The search covers 10 crystals of space group Pc, looking for a band gap of 0.450 eV within 0.100 eV. I calculated the band gap for one candidate at a time, with PBEsol in GPAW. Before these calculations, the structures were relaxed with PBE, which is a different method from the one used for the values here.

For each candidate, the mean atomic mass is already known, as listed below.

| candidate | mean atomic mass (u) |
|---|---|
| HfWSe4 | 113 |
| TaNbP2 | 84 |
| Cd2SiSnN4 | 53 |
| HfTiS4 | 59 |
| HfTiO4 | 48 |
| Al2In2BiSbP2 | 85 |
| Zn2SiGeN4 | 36 |
| ZrTiS4 | 45 |
| HfWS4 | 82 |
| HfWO4 | 71 |

The choice is guided by earlier results for crystals of space group Pc: in those, a higher mean atomic mass mostly came with a smaller band gap.

1. The search begins with HfWO4. Its band gap is 0.000 eV.
2. This is less than the target, which points toward a lower mean atomic mass. HfTiS4, with 59 u, gives 0.502 eV.

This is close enough to the target of 0.450 eV, so the search ends here, after two runs.